### Finding the biaxial strain in the (001) plane at which Ti2NiPtSi4 (Pm) attains a chosen in-plane stress

At what biaxial strain in the (001) plane does Ti2NiPtSi4 (Pm) reach an in-plane stress of 1.382 GPa, within 0.100 GPa? I addressed this with a series of MACE-MPA-0 calculations in MACE 0.3.16. Calculations can be carried out only at the following settings: -1.6, -0.8, +0.8 and +1.6 %.

The first run, at −1.6 %, gave −1.518 GPa. Given that more stretching needs more tensile stress, and that the value so far was too low, the appropriate next setting was −0.8 %. At this setting I found −0.752 GPa. The last two runs, joined by a straight line, point to about +1.43 %. At +1.6 %, the closest available setting, I obtained 1.398 GPa. The result agrees with the target within the tolerance, and the search was complete after three runs.